Search across 10 crystals that contain sodium. Target Young's modulus: 122 GPa ± 6 GPa. Each candidate is run with MACE-MPA-0 in MACE.

Formation energy of the candidates, from earlier calculations:

```
candidate            formation energy (eV/atom)
NaTaO2 (P6_3/mmc)                         −2.24
NaLaTa2O6 (Fm-3m)                         −2.88
NaH (rock salt)                           −0.26
Na2TaNbO6 (P4mm)                          −2.68
Na7AgB4O10 (P1)                           −2.09
Na4MgZnSi2O8 (P1)                         −2.44
NaW2S4 (P2/m)                             −0.63
NaLiHf4Bi2O12 (Pm)                        −2.85
Na3LiCl4 (P-43m)                          −1.86
Na2Li2TaNb3O12 (R3)                       −2.66
```

Guide for the selection: in earlier results for crystals that contain sodium, formation energies and Young's moduli mostly move in opposite directions. First candidate: Na4MgZnSi2O8. Young's modulus: 91 GPa. The result is below target, so NaLiHf4Bi2O12, with a lower formation energy of −2.85 eV/atom, is next. It gives 193 GPa. Line through the last two results: formation energy ≈ −2.56 eV/atom. Nearest candidate left is Na2Li2TaNb3O12 at −2.66 eV/atom. It gives 122 GPa. Target met. This crystal ends the search after three runs.